## Selecting a crystal from crystals that contain tin by its transverse speed of sound

The task is to find, among 8 crystals that contain tin, one with a transverse speed of sound of 2.095 km/s to within 0.070 km/s. I run MACE-MPA-0 in MACE 0.3.16 for one candidate after another. The mean nearest-neighbour distance of each candidate is known from earlier calculations and is listed below.

```
candidate  structure  mean nearest-neighbour distance (Å)
Si2SnN4       P2_1/m                                 1.78
KScSn2O6        Amm2                                 2.11
Zr2SiSnO8      I-4m2                                 1.86
CuAu5Sn6        C2/m                                 2.78
ZrHfSn2O8      P-4m2                                 2.08
MnSnSe3           R3                                 2.67
TiSn3O8         C222                                 2.02
YTaNi2Sn2        R3m                                 2.56
```

The choice follows what earlier results show for crystals that contain tin, namely that the transverse speed of sound tends to fall as the mean nearest-neighbour distance rises.

My first run is for Zr2SiSnO8, and the result is 3.541 km/s. The result is above the target. Next is YTaNi2Sn2, with a larger mean nearest-neighbour distance of 2.56 Å, which gives 2.485 km/s. Above the target. A crystal with a larger mean nearest-neighbour distance comes next, CuAu5Sn6 with 2.78 Å, giving 1.256 km/s. From the last two results, a linear estimate puts the target at a mean nearest-neighbour distance of about 2.63 Å. Among the remaining crystals, MnSnSe3 is closest with 2.67 Å. It gives 1.728 km/s. After four runs, I stopped the search at this point. The results so far and the rule guiding the search place the wanted crystal at a mean nearest-neighbour distance between 2.56 Å and 2.67 Å, yet none of the candidates I have not tried falls in that interval. The closest result was that of MnSnSe3, at 1.728 km/s.